The task is to find, among 13 crystals that contain vanadium, a crystal with a bulk modulus of 163.3 GPa, within 6.0 GPa. Each candidate is calculated in turn with PET-OMat-S in UPET. For each candidate, the formation energy is known from earlier calculations and appears below.

```
candidate           formation energy (eV/atom)
ZrTiVSi3 (Amm2)                        -0.5360
TiVMnFe (P4mm)                         -0.3297
TiVMnCu (P4mm)                         -0.1219
V3Ga2WC2 (P3m1)                        -0.4195
V2AlFe3 (P4/mmm)                       -0.2917
V3Cu2 (I4/mmm)                          0.0251
NbV2Ga (Ama2)                          -0.1412
ScVAlC (P-6m2)                         -0.4737
Ti2VCN2 (I4mm)                         -1.2571
VCo4Mo3Si4 (P-43m)                     -0.3034
Hf2VC3 (Immm)                          -0.7279
Nb3VC2N2 (Cm)                          -0.6508
ZrVN2 (R-3m)                           -1.3490
```

In earlier results for crystals that contain vanadium, formation energy and bulk modulus mostly move in opposite directions: a higher formation energy tends to mean a lower bulk modulus.

1. First up is V2AlFe3. Its bulk modulus is 185.7 GPa.
2. We need to come down, so we try a higher formation energy: TiVMnCu at -0.1219 eV/atom, which gives 157.9 GPa.

The search stops at TiVMnCu, which gives 157.9 GPa and so meets the target. It took two runs.